Tuning the density of Al4As2PN (Cm) by biaxial strain in the (001) plane

I need the biaxial strain in the (001) plane at which Al4As2PN (Cm) has a density of 3.33 g/cm³, with a tolerance of 0.01 g/cm³. To find it I ran r2SCAN calculations in VASP at several settings. Runs are available only at -3, -1.5, 0, +1.5 and +3 %.

A first calculation at 0 % yields 3.39 g/cm³. The value so far is too high. Since stretching a crystal usually lowers its density, I moved to +3 %, which gave 3.27 g/cm³. The straight line through the last two results meets the target at about +1.5 %. At +1.5 %, the closest setting, the result is 3.33 g/cm³. That meets the target within tolerance. I ended the search after three runs.